Which of 9 antimony-doped crystals has a maximum gap near the Fermi level of 1.745 eV, within 0.040 eV? We calculate the maximum gap near the Fermi level for one candidate at a time, using LDA in VASP 6.6.1. For each candidate, the change in volume per atom is already known from earlier calculations. The table shows these values.

```
candidate,crystal structure,defect,change in volume (%)
SrLi2GeS4,I-42m,"Sb-doped, +0.8% biaxial strain in the (001) plane, cell of 32 atoms",1.489
SiGeO4,P-42_1m,"Sb-doped, cell of 24 atoms",5.743
MgZnO2,P-4m2,"Sb-doped, cell of 32 atoms",3.855
SiO2,P3_221,"Sb-doped, cell of 27 atoms",6.544
Si2GeN4,R3m,"Sb-doped, cell of 28 atoms",3.891
ZnTe,zinc blende,"Sb-doped, cell of 32 atoms",-0.267
Li3Bi,P6_3/mmc,"Sb-doped, cell of 24 atoms",-1.163
SnSiO4,Cmmm,"Sb-doped, cell of 24 atoms",1.801
Al2CdTe4,I-4,"Sb-doped, cell of 35 atoms",1.865
```

Among antimony-doped crystals, a larger change in volume per atom mostly goes with a larger maximum gap near the Fermi level. This is known from earlier results. It guided my choice. For Sb-doped Si2GeN4, the first candidate, we get 1.985 eV. The value is too high, so the next crystal needs a smaller change in volume per atom. We try Sb-doped Al2CdTe4 (1.865 %) and get 1.003 eV. The last two results give a linear estimate of about 3.396 % for the change in volume per atom. Among those left, Sb-doped MgZnO2 is nearest, at 3.855 %. It gives 1.765 eV. This is within the tolerance. So this crystal is the one, found after three runs.